The objective was a volume per atom of 15.038 Å³, within 0.400 Å³, from one of 10 crystals that contain niobium. Candidates were calculated one after another in VASP 6.6.1 with PW91. The mean atomic mass of each candidate was already known and is listed below.

| candidate | structure | mean atomic mass (u) |
|---|---|---|
| NbSi2 | I4/mmm | 49.7 |
| Nb6AlIr | Pm-3 | 97.1 |
| NbSi2 | P6_222 | 49.7 |
| Nb3Al | Pm-3n | 76.4 |
| Nb3Ga | Pm-3n | 87.1 |
| Sr2ScNbO6 | P4/mmm | 40.9 |
| NbRh | NiAs type | 97.9 |
| NbMnAlCo | F-43m | 58.4 |
| NbBi | I4_1md | 150.9 |
| Sr2TiNbS6 | P4/mmm | 50.8 |

The choice was guided by earlier results for crystals that contain niobium, among which a higher mean atomic mass mostly went with a larger volume per atom.

The initial candidate, Nb6AlIr, yielded a volume per atom of 17.547 Å³. Since the value exceeded the target, Nb3Al was chosen for its lower mean atomic mass of 76.4 u. The result was 17.526 Å³. To bring the value down, a lower mean atomic mass was needed. Sr2TiNbS6, at 50.8 u, was calculated and returned 22.524 Å³. Sr2TiNbS6 did not follow the rule of thumb: its result moved away from the target. The mean atomic mass alone was therefore not decisive, and further candidates were calculated. To bring the value down, a lower mean atomic mass was needed. Sr2ScNbO6, at 40.9 u, was calculated and returned 13.757 Å³. With the result too low, the search moved to a higher mean atomic mass: NbSi2 (I4/mmm) (49.7 u), which gave 14.992 Å³. The requirement was met, and no further crystals were examined.